The target is a strain normal to the plane of -0.8 % for In2Ni3Cu (P-6m2), within 0.1 %, and the variable to adjust is the biaxial strain in the (0001) plane. Each run was a calculation with SevenNet-l3i5 in SevenNet. It should be said that runs could only be carried out at -1, -0.5, +0.5 and +1 %, and no intermediate settings were considered.

Starting at -0.5 % gives a value of 0.4 %.

It is known that a crystal that is stretched in a plane usually gets thinner across it. As the result up to this point was too high, this pointed towards +1 %, which gave -0.8 %. This lies close enough to the target of -0.8 %, and the search was therefore stopped after two runs.